Which of 14 crystals that contain niobium has a mean nearest-neighbour distance of 2.44 Å, within 0.02 Å? To find out, I calculated the mean nearest-neighbour distance of the candidates one at a time with vdW-DF-cx in SIESTA 5.4.2.

The mean atomic mass is already known for every candidate and is listed below:

| candidate | mean atomic mass (u) |
|---|---|
| TiNbSi2 (Cmmm) | 49 |
| TiNbGe (P3m1) | 71 |
| NbVW2S8 (Pmm2) | 64 |
| NbMoSnSe6 (P3m1) | 87 |
| NbMoTe2Se2 (P-6m2) | 100 |
| NbWSeS3 (Pmm2) | 75 |
| Nb4Te5S3 (Pm) | 92 |
| Nb2CoNiSi2 (R-3m) | 60 |
| Li5NbO5 (C2/m) | 19 |
| NbWSi4 (Amm2) | 65 |
| Hf2TiNbSi4 (Pmmm) | 76 |
| NbRhPb (half-Heusler) | 134 |
| ZrNbC2 (P-3m1) | 52 |
| TaNb4CrN6 (P3m1) | 57 |

Among crystals that contain niobium, a higher mean atomic mass has mostly gone together with a larger mean nearest-neighbour distance in earlier results, and this guided the search. For Hf2TiNbSi4, the first candidate, the result was 2.63 Å. Since this exceeds the target, I turned to a crystal with a lower mean atomic mass, namely TaNb4CrN6 (57 u), and obtained 2.18 Å. That is too low, so I took a crystal with a higher mean atomic mass next: NbWSeS3, with a mean atomic mass of 75 u. It gave 2.45 Å. This crystal is therefore the one sought, found after three runs.